On the pressure required for a given onset of strong absorption in CO2 (rutile)

Using VASP 6.6.1 and MVS, a series of runs was performed on CO2 (rutile) to locate the pressure at which its onset of strong absorption equals 9.04 eV within 0.03 eV. Structural relaxation was carried out beforehand with HSE06+D3, and the resulting structures were used without further change. Only the following settings can be computed: 0, 2, 4 and 8 GPa.

The first run, at 0 GPa, gives 9.23 eV. The value from the first run, taken at an end of the range, was too high. Since the search cannot go further in that direction, it proceeds to 2 GPa, where the value is 9.03 eV.

The result is within the tolerance, so no further runs are needed. The search required two runs in total. An interpolation between the runs places the exact target of 9.04 eV near 1.90 GPa.